Finding the right biaxial strain in the plane normal to [001] for a chosen volume per atom in RbVN2 (I-42d)

The goal is a volume per atom of 16.30 Å³ for RbVN2 (I-42d), give or take 0.04 Å³. The question is what biaxial strain in the plane normal to [001] gets there. We use PBEsol calculations in the unnamed plane-wave code to find out. Runs were possible at a fixed set of settings only. These were -3.12, -2.02, -1.23, -1.11, 0 and +1.83 %.

At 0 %, the calculation gives 16.82 Å³. It is known that stretching a crystal usually gives it more volume. With the value too high, the search turns to -2.02 %. The result there is 16.48 Å³. Fitting a straight line to the last two runs gives about -3.09 %. So the next run is at -3.12 %. It gives 16.30 Å³. This is close enough to the target of 16.30 Å³. The search stops after three runs.